This workflow searches for the strain along [001] under uniaxial stress that brings the uniaxial stress of SnO2 (rutile) to -4.131 GPa (tolerance 0.900 GPa). Each run is a PBEsol calculation in VASP 6.6.1. The permitted settings are fixed at -3, -1.5, +1.5 and +3 %, and no other values can be requested.

A first calculation at -3 % returns -9.717 GPa. Because more stretching needs more tensile stress and the current value is too low, the workflow selects -1.5 % as the next setting. It returns -4.664 GPa. That is within the tolerance of the target value, and no further runs are needed.